Matching a wanted band gap within crystals of space group P3_121 that contain oxygen

The task is to find, among 10 crystals of space group P3_121 that contain oxygen, a crystal whose band gap is 1.767 eV within 0.200 eV. Calculations with PBEsol in VASP treat one candidate after another. Known from earlier work, the volume per atom of each candidate is shown below.

| candidate | volume per atom (Å³) |
|---|---|
| CaLi2SiO4 | 10.609 |
| CO2 | 7.171 |
| BaHgO2 | 19.658 |
| FePO4 | 14.190 |
| ZrO2 | 25.128 |
| AlNO4 | 9.820 |
| SiO2 | 12.897 |
| BaCoO2 | 15.968 |
| InSbO4 | 16.588 |
| GeO2 | 13.624 |

The choice of candidate follows a pattern seen earlier for crystals of space group P3_121 that contain oxygen. Where the volume per atom is larger, the band gap is mostly smaller. The first candidate is CaLi2SiO4, with a band gap of 4.821 eV. The last value is too high. A larger volume per atom points to InSbO4, at 16.588 Å³, which gives 1.680 eV. The search stops here, since this crystal meets the requirement. It took two runs.